## Screening crystals that contain copper for a target longitudinal speed of sound

Target: a longitudinal speed of sound of 4.6 km/s, within 0.1 km/s, among 15 crystals that contain copper. Candidates are run one by one with MACE-MPA-0 in MACE. The table gives the known mean atomic mass for every candidate.

| candidate | mean atomic mass (u) |
|---|---|
| Ni2Cu3AgSn2 (Amm2) | 82 |
| Al2CuAg (P4/mmm) | 56 |
| ScGaCu2O4 (R-3m) | 38 |
| CuBiTe2 (Pnma) | 132 |
| Sr3Cu2O5 (Immm) | 47 |
| Ti2NbCo8Cu (Pmm2) | 60 |
| Co3Cu2Ru (P3m1) | 67 |
| Zn2Ni5Cu (I4/mmm) | 61 |
| AlNiCu (Imma) | 50 |
| CaCu2SnSe4 (I-42m) | 75 |
| LiCuPt2O6 (R32) | 56 |
| CoCuAgRh (P1) | 83 |
| Al2CuRh2 (P3m1) | 65 |
| AlCuRh2 (Pmm2) | 74 |
| InCuAg2 (Pmm2) | 99 |

Guide for crystals that contain copper, from earlier results: a higher mean atomic mass mostly comes with a lower longitudinal speed of sound.

For Co3Cu2Ru, the first candidate, the result is 5.6 km/s.

The result exceeds the target, so the search moves to a higher mean atomic mass: CoCuAgRh (83 u) yields 4.5 km/s.

With this result the search is complete: this crystal meets 4.6 km/s.